**Finding the biaxial strain in the (001) plane that gives Al3Co (P4/mmm) a wanted density**

We want the density of Al3Co (P4/mmm) to come to 4.270 g/cm³, within 0.004 g/cm³, by changing the biaxial strain in the (001) plane. Calculations with LDA in CP2K 2026.2 show when it does. Only the settings 0, +0.8, +1.6 and +2.4 % are available for runs.

At 0 %, the first result is 4.335 g/cm³. So far the result is too high. We know that stretching a crystal usually lowers its density, so we move to +0.8 % and get 4.297 g/cm³. A linear estimate from the last two runs points to about +1.37 %, so we run at +1.6 %, the closest setting, and get 4.268 g/cm³. This is within the tolerance, so the search stops here.